# Screening of crystals that contain hafnium for a target band gap

A search is made among 9 crystals that contain hafnium for a band gap of 0.5 eV, within 0.1 eV. One candidate at a time is calculated, with HSE06 in VASP 6.6.1. Relaxation of the structures was done earlier, with r2SCAN+rVV10, a different method.

The mean atomic mass of each candidate is already known and is listed below.

| candidate | mean atomic mass (u) |
|---|---|
| HfMoTe2S2 (P-6m2) | 98.96 |
| HfPt2SnSe8 (P2/m) | 109.93 |
| Hf2TaSe4S2 (P3m1) | 101.99 |
| HfSnO3 (R-3) | 69.04 |
| HfS2 (CdI2 type) | 80.87 |
| Hf2TeS3 (P3m1) | 96.79 |
| HfTi2GeO8 (Pmm2) | 39.57 |
| ZrHfSe4 (P2/m) | 97.60 |
| HfSn2Se3S3 (Cm) | 83.22 |

Earlier results for crystals that contain hafnium show that those with a higher mean atomic mass mostly have a smaller band gap. This was used to guide the choice.

A first calculation, for HfTi2GeO8, gives 3.9 eV. Above target, so the next candidate has a higher mean atomic mass: Hf2TeS3 at 96.79 u, giving 0.0 eV. A linear estimate from the last two results places the target near a mean atomic mass of 89.45 u. The closest remaining candidate, HfSn2Se3S3 at 83.22 u, gives 1.1 eV. The search ends without a match. From the results so far and the rule of the search, the wanted crystal should have a mean atomic mass between 83.22 u and 96.79 u, but none of the untried candidates falls in that range. The closest result was that of Hf2TeS3, at 0.0 eV.